The goal is to find the share of N replaced by As at which the density for InN (zinc blende) comes to 6.22 g/cm³, within 0.07 g/cm³. I ran PBEsol calculations in VASP 6.6.1 at several settings. We can only run at 0, 25, 50, 75 and 100 %, which means the closest match among those is the best we can report.

Starting at 25 %, the result is 6.57 g/cm³.

The value is above the target, but a single run doesn't show the direction. A second run at 0 % gives 6.89 g/cm³.

Going by a straight line through the previous two points, the target should be near 52 %. At 50 %, the nearest setting on offer, the result is 6.25 g/cm³.

That sits within the tolerance of the target, so no further runs are needed. Total: three runs.